**Finding the strain along [0001] under uniaxial stress that gives Zn2Hg2Te2SeS (P3m1) the wanted transverse strain**

This search concerns Zn2Hg2Te2SeS (P3m1). We want the strain along [0001] under uniaxial stress at which its transverse strain is 0.95 %, within 0.09 %. All runs use PBEsol in VASP. Only the settings -3, -1.5, +1.5 and +3 % can be used for the runs.

Run 1 is at -1.5 %. We get 0.44 %.

So far the result is too low. We use a known fact here: a crystal that is stretched in one direction usually shrinks across it. This points to -3 %, which gives 0.90 %. We are close enough to 0.95 % now, so we stop. In total we made two runs.